The question here is at which strain along [100] under uniaxial stress the uniaxial stress of MgAg6 (I4/mmm) reaches -0.628 GPa, within 0.090 GPa. We answer it with EAM calculations in LAMMPS. The available settings are limited to -1, -0.5, +0.5 and +1 %.

We start at +0.5 % and get 0.362 GPa. Our current value is too high, and more stretching needs more tensile stress. The search therefore moves to -1 %, which gives -0.868 GPa. A straight line through the last two runs reaches the target at about -0.71 %. The nearest setting available is -0.5 %, which gives -0.405 GPa. Neither -1 % nor -0.5 %, which are neighbours among the settings, gives a result within the tolerance, although the target of -0.628 GPa lies between their results. The closest is -0.5 %, with -0.405 GPa. A straight line between the two points reaches the target at about -0.74 %.